Our task is to locate the pressure that brings the density of Al7As2P3N2 (Cm) to 3.307 g/cm³, within 0.009 g/cm³, by means of PBEsol calculations in VASP 6.6.1. The admissible settings for a run are 0, 1.5, 3 and 6 GPa. No other values can be treated.

The first run, at 1.5 GPa, gives 3.170 g/cm³. We know from physics that pressure raises the density. With the present value too low, the appropriate next setting is 3 GPa, and the calculation there gives 3.216 g/cm³.

From a linear estimate based on the last two runs, the target should be reached at about 6.0 GPa. The run at 6 GPa, the nearest possible setting, gives 3.302 g/cm³. This value is close enough to 3.307 g/cm³, and the search is complete after three runs.

The following table gathers the runs just described, arranged in the order in which they were performed.

| pressure (GPa) | density (g/cm³) |
|---|---|
| 1.5 | 3.170 |
| 3 | 3.216 |
| 6 | 3.302 |